### Locating the strain along [100] under uniaxial stress that gives Al5AsP4 (Imm2) a chosen minimum direct gap

For Al5AsP4 (Imm2), the question is which strain along [100] under uniaxial stress gives a minimum direct gap of 1.180 eV, to within 0.010 eV. It is answered with WC calculations in SIESTA. The choice of setting is confined to -3, -2, -1 and 0 %.

The search starts at 0 %, which gives 1.298 eV. Too high at the first, end-of-range setting. That leaves settings on one side only. The next, -1 %, gives 1.245 eV. From the last two runs, a linear estimate places the target at roughly -2.2 %. The run at -2 %, the nearest setting, yields 1.174 eV. That meets the target of 1.180 eV within the tolerance, and the search stops after three runs.